This search runs through 9 crystals that contain indium one by one. It stops at a Young's modulus of 101 GPa, within 4 GPa. All calculations use PET-OMat-S in UPET.

The volume per atom of every candidate is known from earlier calculations. It is listed below.

| candidate | structure | volume per atom (Å³) |
|---|---|---|
| AlGa3In2N6 | Pm | 12.960 |
| GaIn2B2P5 | R3m | 18.935 |
| AlGa2In2Sb5 | I-4m2 | 32.581 |
| AlInCo2Cu2 | P-6m2 | 13.469 |
| In5Cu3 | Pm | 20.694 |
| Sc3InB | Pm-3m | 20.642 |
| Ga3InSb2N6 | P31m | 14.870 |
| InB2AsP2 | I-4m2 | 16.556 |
| MgZrInNi2 | Cmmm | 16.994 |

For crystals that contain indium, volume per atom and Young's modulus tend to move in opposite directions. Earlier results show a larger volume per atom mostly paired with a lower Young's modulus. This steers the choice.

The first candidate is In5Cu3. Its Young's modulus comes out at 25 GPa. This undershoots. The search turns to AlInCo2Cu2, whose volume per atom is smaller at 13.469 Å³. The result is 102 GPa. The result matches 101 GPa. This crystal is the answer.